I looked for a minimum direct gap of 1.4 eV, within 0.1 eV, among 14 crystals that contain aluminium. Each candidate was calculated in turn, using PBE in ABINIT. Here is the volume per atom of each candidate from earlier calculations.

```
candidate  structure  volume per atom (Å³)
Al5InN6           R3                11.441
AlInP2           R3m                23.516
Al3InAs4       P-43m                24.869
Al5C3N      P6_3/mmc                11.309
GaAlN2        Pmn2_1                11.222
Al4C3           R-3m                11.672
Y2Sc3AlN6       C2/m                12.155
ScAlIn2N4         Cm                14.219
AlGaSbAs        P3m1                26.777
ScAlN2        P4/mmm                10.171
Al3BP2N2          Pm                13.309
AlB2SbP2        P3m1                16.998
LuYAl2O6         R32                10.232
YAlGa4N6          Cm                12.504
```

I chose by volume per atom. In earlier results for crystals that contain aluminium, crystals with a larger volume per atom mostly have a smaller minimum direct gap.

I started with Al5C3N, which gave 2.1 eV. Too high. Next was ScAlIn2N4, with a larger volume per atom of 14.219 Å³. The result was 1.3 eV. That matches 1.4 eV within the tolerance. This is the one. It took two runs.